Question: at which biaxial strain in the (001) plane does CuAuPd4Sn2 (Pmmm) reach a mean nearest-neighbour distance of 2.796 Å, to within 0.003 Å? The answer comes from PET-OMat-S calculations run in UPET 0.3.1. The available runs cover -4.5, -3, -1.5 and 0 %, and nothing in between or beyond.

We start at 0 %, which gives 2.806 Å.

The value so far is too high. Since stretching a crystal usually moves its atoms apart, the next setting to try is -1.5 %, which gives 2.798 Å. It is within the tolerance, so the search is done after two runs.